The question is which of 10 palladium-doped crystals has a substitution energy of -1.0 eV, within 0.1 eV. The substitution energy is calculated for one candidate at a time with PBEsol in the unnamed plane-wave code.

Values of the distance to the site's neighbours from earlier calculations are available for all candidates and are collected below.

```
candidate	crystal structure	defect	mean distance to neighbours (Å)
CaF2	fluorite	Pd-doped, cell of 24 atoms	2.34
MnFe3Ni2Pt2	Pmmm	Pd-doped, cell of 32 atoms	2.60
Al4NiRu3	Im-3m	Pd-doped, cell of 32 atoms	2.61
Mn2Fe2Co	I4mm	Pd-doped, cell of 25 atoms	2.53
NiCu	P4/mmm	Pd-doped, cell of 32 atoms	2.54
IrO2	P4_2/mnm	Pd-doped, cell of 24 atoms	2.02
ZrAg	P4/nmm	Pd-doped, cell of 32 atoms	3.08
AgAu3	Cu3Au type	Pd-doped, cell of 32 atoms	2.86
Zr2Rh	I4/mcm	Pd-doped, cell of 24 atoms	2.80
ThIr3B2	P6/mmm	Pd-doped, cell of 36 atoms	2.27
```

Among palladium-doped crystals, earlier results indicate that a larger distance to the site's neighbours mostly goes with a lower substitution energy. The search uses this as a guide.

The first calculation concerns Pd-doped CaF2. Its substitution energy comes out at 9.5 eV.

Because the result lies above the target, the choice falls on a crystal with a larger distance to the site's neighbours, namely Pd-doped ZrAg (3.08 Å). The calculated value is -1.0 eV.

The result matches the target of -1.0 eV within the tolerance, so this crystal is the one sought, found after two runs.